At which pressure does the lattice parameter c of NaLiTa2Ge2O10 (C2) come to 7.282 Å, within 0.009 Å? Calculations with LDA, run in SIESTA, are used to answer this. Runs can be performed at the following settings only: 0, 2, 4 and 8 GPa.

A first run at 2 GPa gives 7.229 Å.

The value so far is too low. Since pressure usually shortens the lattice parameters, 0 GPa was run next. It gave 7.281 Å.

The target of 7.282 Å is met within the tolerance. The search is complete after two runs.